For AlCu3 (Fm-3m), the biaxial strain in the (110) plane is varied until the density reaches 7.545 g/cm³ within 0.020 g/cm³. All runs use SCAN+rVV10 in VASP. Runs are available only at the following settings: -1.5, -0.75, 0, +0.75 and +1.5 %.

At +0.75 %, the first run yields 7.605 g/cm³.

+1.5 % is chosen next because the value is too high and stretching a crystal usually lowers its density. The calculation returns 7.532 g/cm³. This value is close enough to the target, and the search stops here.